For LiVF3 (R-3), the biaxial strain in the (0001) plane giving a strain normal to the plane of 0.74 % within 0.08 % is sought by calculation (PBEsol, VASP 6.6.1). The calculations can be done at -1, -0.5, +0.5 and +1 % and at no other settings.

Initial setting -0.5 %. Result: 0.41 %.

Current value: too low. Since a crystal that is stretched in a plane usually gets thinner across it, the next setting is -1 %. Result: 0.80 %.

That meets the target 0.74 % within tolerance. Search stopped after two runs.